This workflow looks for the biaxial strain in the (010) plane that brings the mean nearest-neighbour distance of AlGaIn2S6 (Cm) to 2.4043 Å, allowing a deviation of 0.0010 Å, and answers the question with PET-MAD-S 1.6 calculations in UPET 0.3.1. The available settings are 0, +1, +2 and +3 %, and runs at any other setting are not possible.

A first calculation at 0 % yields 2.3844 Å. It is known that stretching a crystal usually moves its atoms apart. With the value so far too low, the workflow continues on the side this indicates and calculates +1 %, which yields 2.3920 Å. From the last two points, a linear estimate places the target at roughly +2.6 %. The run at +3 %, the closest setting on offer, returns 2.4045 Å. This meets the target within the allowed tolerance, and the search ends with three runs in total.

For reference, the runs described so far are listed below in the order in which they were performed.

\begin{tabular}{lr}
\hline
strain (\%) & mean nearest-neighbour distance (Å) \\
\hline
0 & 2.3844 \\
1 & 2.3920 \\
3 & 2.4045 \\
\hline
\end{tabular}